Finding the biaxial strain in its plane that gives Ge2Bi2Se5 (single layer) a target electron affinity

The task is to find the biaxial strain in its plane that gives Ge2Bi2Se5 (single layer) an electron affinity of 5.08 eV, to within 0.01 eV. The runs use LDA in VASP. Calculations are available only at the following settings: -0.5, 0, +0.5 and +1 %.

We start at −0.5 % and obtain 5.00 eV. Starting at an extreme setting gave a value below the target. The remaining candidates therefore all lie on one side, and +0.5 % is tried next. The result is 5.16 eV. From the last two runs, a linear estimate gives about 0.00 %. The closest available setting, 0 %, yields 5.08 eV. The search is complete, since the result now meets the target of 5.08 eV within the tolerance. It used three runs.

The following table summarises each of these runs in the order in which they were made.

\begin{tabular}{lr}
\hline
strain (\%) & electron affinity (eV) \\
\hline
-0.5 & 5.00 \\
0.5 & 5.16 \\
0 & 5.08 \\
\hline
\end{tabular}